At which thickness of a film with (11-20) faces does the mean nearest-neighbour distance of AlBAs2 (R3m) reach 2.163 Å, within 0.002 Å? We answered this with calculations using PET-OMat-S in UPET 0.3.1. The available runs are restricted to 3.7, 5.6, 7.4 and 9.3 Å, and intermediate settings were not computed.

A first calculation at 9.3 Å yields 2.168 Å. With the first run at an extreme setting giving too high a value, there was only one way to go, and 7.4 Å was run next, giving 2.167 Å. The change was in the right direction but too small, and the next run, at 5.6 Å, goes further. It gives 2.162 Å. This meets the target: at 5.6 Å the value is 2.162 Å, after three runs in total.